The band gap of Ba3Ti2SnO9 (Cmmm) is to be brought to 2.294 eV, within 0.007 eV, by choice of the biaxial strain in the (001) plane. Runs at several settings are calculated with PBE in GPAW 26.7.0. Runs can be performed at the following settings only: -2, -1, 0, +1 and +2 %.

A first run at 0 % gives 2.238 eV.

This lies below the target. To see which way to go, a second run is made at +1 %, which gives 2.200 eV.

Since the last step was in the wrong direction, the next run is made at -1 %, where 2.275 eV is found.

The last step went the right way but not far enough, so -2 % is tried next. It gives 2.311 eV.

No available setting gives a result within the tolerance. The target of 2.294 eV lies between the results for the neighbouring settings -2 % and -1 %, but neither result is close enough. The closest is -2 %, with 2.311 eV. A straight line between the two results reaches 2.294 eV at about -1.5 %.